Here the goal is a formation energy of -0.672 eV/atom, to within 0.020 eV/atom, among 12 crystals that contain tungsten. I did the calculations one by one with SevenNet-l3i5+D3(BJ) in SevenNet. Earlier calculations give the mean nearest-neighbour distance of each candidate, listed in the table below.

<table>
<tr><th>candidate</th><th>mean nearest-neighbour distance (Å)</th></tr>
<tr><td>WSeS (Pm)</td><td>2.453</td></tr>
<tr><td>W2Se3S (P-6m2)</td><td>2.497</td></tr>
<tr><td>WTeSe (P-6m2)</td><td>2.633</td></tr>
<tr><td>WMoSe2S2 (Pm)</td><td>2.449</td></tr>
<tr><td>WMo3Te2Se6 (Pm)</td><td>2.564</td></tr>
<tr><td>WMoS4 (Pmmn)</td><td>2.403</td></tr>
<tr><td>WMo2Se3S3 (Cm)</td><td>2.447</td></tr>
<tr><td>WMoS4 (C2/m)</td><td>2.402</td></tr>
<tr><td>WMoSe2S2 (Cm)</td><td>2.452</td></tr>
<tr><td>WMoS4 (P-6m2)</td><td>2.406</td></tr>
<tr><td>WMo3Te2S6 (Pm)</td><td>2.458</td></tr>
<tr><td>WS2 (R3m)</td><td>2.410</td></tr>
</table>

For crystals that contain tungsten, earlier results show that those with a larger mean nearest-neighbour distance mostly have a higher formation energy, so I used that to guide the choice.

I started with WMo3Te2S6, which gives -0.772 eV/atom. That is too low. The next candidate has a larger mean nearest-neighbour distance. It is W2Se3S, at 2.497 Å, and it gives -0.666 eV/atom. That matches -0.672 eV/atom, so this is the crystal I was after, found in two runs.